Among 15 films with (010) faces that contain phosphorus, I look for one with an electron affinity of 3.68 eV, allowing 0.04 eV either way. Each candidate is calculated separately with PBE in VASP.

Earlier calculations give the band gap of each candidate, listed in the table below.

| candidate | crystal structure | film | band gap (eV) |
|---|---|---|---|
| GaAlP2(010) | Pmc2_1 | 6.7 Å | 1.611 |
| Al2GaP3(010) | Imm2 | 17.5 Å | 1.199 |
| Al5GaAs4P2(010) | Cm | 12.0 Å | 1.067 |
| Al2GaIn2P5(010) | Cm | 8.0 Å | 1.421 |
| AlIn3P4(010) | Cm | 4.1 Å | 1.953 |
| Ga6As5P(010) | Cm | 12.1 Å | 1.003 |
| In4As2PN(010) | Cm | 4.1 Å | 1.600 |
| Al2InP3(010) | – | 12 Å, P at the surface | 1.125 |
| AlGa5P6(010) | Cm | 17.5 Å | 1.138 |
| Ca4AsPI2(010) | C2/m | 4.4 Å | 1.555 |
| GaIn2AsP2(010) | Imm2 | 6.2 Å | 0.388 |
| In3AsP2(010) | Imm2 | 12.8 Å | 0.731 |
| Al2Ga2InAs2P3(010) | Cm | 6.0 Å | 0.514 |
| Al2GaInP4(010) | Cm | 7.9 Å | 1.445 |
| Al3InSb2P2(010) | Cm | 4.2 Å | 1.728 |

I choose the next candidate using a trend from earlier results: in films with (010) faces that contain phosphorus, a larger band gap mostly comes with a smaller electron affinity.

I begin the search with AlIn3P4(010) and obtain an electron affinity of 3.61 eV. Since the value is too low, I choose a crystal with a smaller band gap, namely Al3InSb2P2(010) at 1.728 eV. Its result is 3.66 eV. This candidate is the one I wanted, found after two runs.